Finding the biaxial strain in the (0001) plane that gives WS2 (P6_3/mmc) a target band gap

Target: a band gap of 0.924 eV ± 0.010 eV for WS2 (P6_3/mmc). The setting varied is biaxial strain in the (0001) plane, and each run is a PBE+D3(BJ) calculation in VASP. The available settings are limited to -1.5, 0, +1.5 and +3 %.

Starting at 0 %, the value obtained is 0.895 eV. This is too low, and a single run does not show which direction to take, so a second run is made at +3 %. It gives 0.668 eV. That moved away from the target. Going the other way, to -1.5 %, yields 0.920 eV. As this is close enough to the target of 0.924 eV, no further runs were needed.